### Which of the crystals of four elements has the wanted band gap

The task: among 13 crystals of four elements, find one with a band gap of 2.90 eV, within 0.10 eV. Each candidate is calculated in turn with r2SCAN in GPAW. Each crystal structure was first relaxed with PBEsol, then used in these calculations. Known beforehand is the mean atomic mass of each candidate:

| candidate | structure | mean atomic mass (u) |
|---|---|---|
| GaIn2AsP2 | Cc | 72.71 |
| AlNiCuMo | Pmmm | 61.29 |
| Ba3Ti2SnO9 | Cmmm | 51.36 |
| Cd2Hg2Te3S | Pm | 130.11 |
| Al4Ga2As5P | P3m1 | 54.41 |
| BaFe2AsP | I4mm | 70.98 |
| ZrHfSiO6 | P2 | 43.75 |
| Al3Ga3As2P4 | Cm | 46.99 |
| Sr2Cu2SiGe | Pmm2 | 67.17 |
| Ba2ZrTiO6 | P4mm | 50.97 |
| NbSiGeC | P3m1 | 51.41 |
| CaGaGeH | P3m1 | 45.86 |
| MgZn2TeS2 | P3m1 | 57.80 |

A rule from earlier results applies to crystals of four elements. Those with a higher mean atomic mass mostly have a smaller band gap. So the mean atomic mass guides the choice. The first candidate is Sr2Cu2SiGe. Its band gap comes out at 0.00 eV. That is too low. So a crystal with a lower mean atomic mass comes next: ZrHfSiO6, whose mean atomic mass is 43.75 u. It gives 5.18 eV. By a straight line through the last two points, the target needs a mean atomic mass near 54.06 u. Al4Ga2As5P is closest, at 54.41 u, and gives 1.54 eV. Draw a straight line through the last two results. It reaches the target near a mean atomic mass of 50.43 u. The closest remaining candidate is Ba2ZrTiO6 (50.97 u), which gives 2.87 eV. That is close enough to 2.90 eV. The search ends after four runs.